## Finding the biaxial strain in the (10-10) plane that sets the density of Ti (hcp)

This search finds the biaxial strain in the (10-10) plane for which the density of Ti (hcp) equals 4.575 g/cm³ within 0.010 g/cm³. Calculations: TM, VASP. We can only run the calculations at -2.4, -1.2, 0, +1.2 and +2.4 %.

We start at +2.4 %. The result is 4.515 g/cm³.
So far the result is too low. We know that stretching a crystal usually lowers its density. This points to 0 %, which gives 4.638 g/cm³.
A straight line through the last two points gives about +1.2 %. The nearest available setting is +1.2 %. It yields 4.575 g/cm³.
This is within the tolerance, so the search ends.